Which of 10 crystals of two elements has a maximum zone-centre phonon frequency without LO shift of 1124.7 cm⁻¹, within 8.0 cm⁻¹? The maximum zone-centre phonon frequency without LO shift is calculated for one candidate at a time with vdW-DF2 in SIESTA.

For each candidate, the volume per atom has already been calculated. These values are as follows.

| candidate | structure | volume per atom (Å³) |
|---|---|---|
| InF3 | ReO3 type | 19.3 |
| ScF3 | ReO3 type | 17.3 |
| Li3Au | Fm-3m | 15.9 |
| Li3Cd | Fm-3m | 18.0 |
| SiO2 | P6_222 | 14.4 |
| Li3Zn | Fm-3m | 15.9 |
| Li3Ag | Fm-3m | 16.8 |
| NaHg2 | P6/mmm | 26.5 |
| YF3 | ReO3 type | 21.6 |
| Mg2Si | antifluorite | 22.3 |

The selection is guided by a trend seen in earlier results for crystals of two elements: those with a larger volume per atom tend to have a lower maximum zone-centre phonon frequency without LO shift.

1. The first candidate is ScF3, with a maximum zone-centre phonon frequency without LO shift of 460.9 cm⁻¹.
2. Being too low, the last result points to a smaller volume per atom. SiO2, with 14.4 Å³, is calculated next and gives 1124.5 cm⁻¹.

This is the crystal that was sought, and the search ends here.